The target is a volume per atom of 9.7 Å³, within 0.2 Å³, among 11 crystals that contain oxygen. Each candidate is calculated in turn with AM05, using Quantum ESPRESSO.

The table lists the candidates with their known mean atomic masses.

```json
[
  {"candidate": "TiSi2GeN4O2 (P1)", "mean atomic mass (u)": 26.5},
  {"candidate": "HfO2 (I4_1/amd)", "mean atomic mass (u)": 70.2},
  {"candidate": "LaCoO3 (R-3c)", "mean atomic mass (u)": 49.2},
  {"candidate": "Ba2CdWO6 (Fm-3m)", "mean atomic mass (u)": 66.7},
  {"candidate": "PrO2 (fluorite)", "mean atomic mass (u)": 57.6},
  {"candidate": "HfSiO4 (Cmmm)", "mean atomic mass (u)": 45.1},
  {"candidate": "MgZnO2 (R-3m)", "mean atomic mass (u)": 30.4},
  {"candidate": "TeO2 (P4_12_12)", "mean atomic mass (u)": 53.2},
  {"candidate": "YAlO3 (I4/mcm)", "mean atomic mass (u)": 32.8},
  {"candidate": "LiOsO3 (R-3c)", "mean atomic mass (u)": 49.0},
  {"candidate": "TiO2 (I4_1/amd)", "mean atomic mass (u)": 26.6}
]
```

Within crystals that contain oxygen, earlier results link a higher mean atomic mass to a larger volume per atom in most cases, which guides the choice of candidates. Starting with Ba2CdWO6 gives 14.5 Å³. Since the result exceeds the target, YAlO3 follows, its mean atomic mass being lower at 32.8 u. The result is 10.1 Å³. The last two points, taken on a straight line, suggest a mean atomic mass of about 29.7 u. The best remaining match is MgZnO2, with 30.4 u, and its result is 9.6 Å³. That value meets the target of 9.7 Å³, so this crystal is the one looked for.